# Matching a chosen minimum optical phonon frequency within crystals with the wurtzite structure

Aim: find among 12 crystals with the wurtzite structure one whose minimum optical phonon frequency is 38.4 cm⁻¹, within 8.0 cm⁻¹. Candidates are run one by one with PBEsol in the unnamed code.

The volume per atom of each candidate is known from earlier calculations:

```json
[
  {"candidate": "AlP", "volume per atom (Å³)": 20.462},
  {"candidate": "AlAs", "volume per atom (Å³)": 22.837},
  {"candidate": "SiC", "volume per atom (Å³)": 10.340},
  {"candidate": "ZnO", "volume per atom (Å³)": 11.778},
  {"candidate": "SnC", "volume per atom (Å³)": 15.908},
  {"candidate": "InP", "volume per atom (Å³)": 25.375},
  {"candidate": "AlN", "volume per atom (Å³)": 10.461},
  {"candidate": "GaP", "volume per atom (Å³)": 20.099},
  {"candidate": "BP", "volume per atom (Å³)": 11.543},
  {"candidate": "ZnS", "volume per atom (Å³)": 19.223},
  {"candidate": "CdSe", "volume per atom (Å³)": 28.133},
  {"candidate": "PtGe", "volume per atom (Å³)": 16.688}
]
```

Previous results suggest that, for crystals with the wurtzite structure, the minimum optical phonon frequency is mostly lower where the volume per atom is larger. Candidates are picked with this in mind.

Starting with BP: 209.8 cm⁻¹.

That is too high, so a crystal with a larger volume per atom is next: InP, whose volume per atom is 25.375 Å³. It gives 50.2 cm⁻¹.

On a straight line through the last two results, the target would lie at a volume per atom of roughly 26.398 Å³. Among the remaining candidates CdSe comes closest, with 28.133 Å³. It gives 33.0 cm⁻¹.

This crystal meets the target of 38.4 cm⁻¹, so no further candidates need checking.